Task: find the pressure at which Ge3Te2Se (C2/m) has a lattice parameter a of 6.9532 Å (tolerance 0.0070 Å). Method: PBEsol, in GPAW. Runs can be made only at 0, 1, 2, 3 and 4 GPa.

First run, at 0 GPa: 7.0859 Å. Result so far: too high. Known relation: pressure usually shortens the lattice parameters. Next setting accordingly: 1 GPa. Value: 7.0498 Å.

By a straight line through the last two points, the target lies at about 3.7 GPa. Next run at 4 GPa, the nearest possible setting, gives 6.9497 Å. That meets the target of 6.9532 Å within the tolerance, so no further run is needed.